Tuning the minimum direct gap of ZrSi4GeN8 (R3m) by biaxial strain in the (11-20) plane

At which biaxial strain in the (11-20) plane does ZrSi4GeN8 (R3m) have a minimum direct gap of 1.367 eV, within 0.006 eV? We answer this question with PBE calculations in VASP 6.6.1. We can only run the calculations at -1, 0, +1 and +2 %.

At 0 %, our first run yields 1.351 eV.

The result falls short of the target. To find the direction, we need a second run, and at +1 % it gives 1.287 eV.

We reverse the direction and run at -1 %, on the other side, which gives 1.365 eV.

At -1 % we obtain 1.365 eV, which matches the target of 1.367 eV within the tolerance, after three runs in total.